For CoNiPt (P3m1), the biaxial strain in the (11-20) plane is to be found at which the Fermi velocity equals 3.124 ×10⁵ m/s within 0.008 ×10⁵ m/s. Runs are made with PBEsol in VASP. Runs are limited to the following settings: -1.5, 0, +1.5 and +3 %.

The first run, at 0 %, gives 3.262 ×10⁵ m/s. The value is above the target, and the direction of change is not yet known, so +1.5 % is tried next. It gives 3.201 ×10⁵ m/s. A straight line through the last two runs reaches the target at about +3.4 %. The nearest available setting, +3 %, gives 3.120 ×10⁵ m/s. Agreement with the target within the tolerance is reached, and the search is closed, three runs having been made.